# A scan over the share of As replaced by P to reach a wanted volume per atom for TaVSi2As2 (P4mm)

The question here is at which share of As replaced by P the volume per atom of TaVSi2As2 (P4mm) reaches 14.180 Å³, within 0.050 Å³. We answer it with r2SCAN calculations in the unnamed plane-wave code. Runs can be done at 0, 25, 50, 75 and 100 %, but not at any setting in between or beyond.

We start at 25 % and get 14.937 Å³. That is too high, and one run does not show which way to go, so a second run is made at 75 %. It gives 14.428 Å³.

A linear estimate from the last two runs points to about 99 %. We use 100 %, the nearest setting we can run, and obtain 14.157 Å³. That is close enough to the target of 14.180 Å³, so the search ends after three runs.

The table below lists every run described above, in the order in which they were made.

```
share replaced (%)  volume per atom (Å³)
25                                14.937
75                                14.428
100                               14.157
```